## A search over thickness of a film with (001) faces for a target mean nearest-neighbour distance of CoNiSi2 (P2_1)

We determine the thickness of a film with (001) faces for which the mean nearest-neighbour distance of CoNiSi2 (P2_1) equals 2.321 Å within 0.002 Å, and we do so by running PBE calculations in the unnamed plane-wave code. The calculations are possible at 4.5, 8.9, 13.4 and 17.9 Å and at no other setting.

The search starts at 8.9 Å, where the result is 2.313 Å. Because the result is too low and one run gives no direction, we add a run at 4.5 Å, which yields 2.290 Å.

We reverse the direction and run at 13.4 Å, on the other side, which gives 2.318 Å. We keep the direction of the last step and go further, to 17.9 Å, where we get 2.322 Å. This meets the target of 2.321 Å within the tolerance, and the search finishes after four runs.